Finding the share of Si replaced by C that gives Si3Ge5 (P-43m) a chosen Young's modulus

The question here is which share of Si replaced by C sets the Young's modulus of Si3Ge5 (P-43m) to 175 GPa, within 4 GPa, and we answer it with GFN1-xTB calculations in tblite 0.8.0. The available settings are 0, 33.3, 66.7 and 100 %, and no others.

The first run, at 33.3 %, gives 98 GPa. Since the result is too low and one run does not fix the direction, a second run follows at 100 %. It gives 174 GPa. The value falls within the tolerance, and the search concludes here.